### Screening crystals that contain indium by longitudinal speed of sound

The task is to find, among 11 crystals that contain indium, a crystal with a longitudinal speed of sound of 4.0 km/s, to within 0.1 km/s. Each candidate is calculated separately with PBEsol in VASP 6.6.1.

For every candidate, the volume per atom is already known from earlier calculations. Here they are.

```
candidate          volume per atom (Å³)
AlGaInSb3 (Cm)                    30.72
In3Ni2Ag (Cmmm)                   18.37
AlGaInP3 (Cm)                     21.83
Sc3In2N5 (I4/mmm)                 11.79
LuInPd2 (Heusler)                 18.12
Sc3InC (Pm-3m)                    18.30
In2AsP (Pmn2_1)                   26.77
MgTiIn2N4 (P-6m2)                 13.19
Al2InAs2P (I-4m2)                 23.64
ScInN2 (Pmn2_1)                   14.83
Al3In2As5 (Imm2)                  24.88
```

A trend from earlier results guides the choice. Among crystals that contain indium, those whose volume per atom is larger mostly have a longitudinal speed of sound that is lower.

First in line is MgTiIn2N4. The calculated longitudinal speed of sound is 6.2 km/s. That is too high, so next we pick a crystal with a larger volume per atom: Al2InAs2P, at 23.64 Å³. It gives 5.4 km/s. Too high. To bring the value down, we move to a larger volume per atom. The next candidate is In2AsP with 26.77 Å³, and it gives 4.3 km/s. We are above the target, so the next crystal should have a larger volume per atom. AlGaInSb3 fits, with 30.72 Å³, and gives 4.0 km/s. That is close enough to 4.0 km/s, and the search ends with this crystal.